## Matching a wanted effective hole mass within crystals of four elements

The effective hole mass should be 2.75 mₑ, within 0.10 mₑ. Candidates: 9 crystals of four elements, calculated in turn with r2SCAN in VASP 6.6.1. The calculations used structures previously relaxed with PBEsol.

The table lists the band gap of each candidate, taken from earlier calculations.

| candidate | band gap (eV) |
|---|---|
| MgZn2Se2S (Cmc2_1) | 2.7 |
| Al5Sb3AsP (R3m) | 0.7 |
| CsCSN (Pnma) | 4.6 |
| AlInSbP (P-4m2) | 0.5 |
| Ag6AsPS8 (Pm) | 0.9 |
| SnPbBi2O6 (R32) | 1.1 |
| NaV4SbO12 (P-1) | 1.5 |
| ZrHfTi2O8 (I-4) | 3.6 |
| CsAuI2Cl (I4/mmm) | 0.5 |

Among crystals of four elements, a larger band gap has mostly gone with a larger effective hole mass in earlier results. The search uses this to pick candidates.

1. Run 1, CsAuI2Cl: 0.13 mₑ.
2. Too low, so a crystal with a larger band gap is next: MgZn2Se2S (band gap 2.7 eV). It gives 0.47 mₑ.
3. To bring the value up, CsCSN is chosen for its larger band gap (4.6 eV). Result: 4.00 mₑ.
4. Linear estimate: target near band gap 3.9 eV. ZrHfTi2O8, at 3.6 eV, is closest among those left and gives 1.71 mₑ.

The search ended without a match. Based on the results so far and the search rule, the wanted crystal should have a band gap between 3.6 eV and 4.6 eV, but none of the untried candidates falls in that range. The closest result was that of ZrHfTi2O8, at 1.71 mₑ.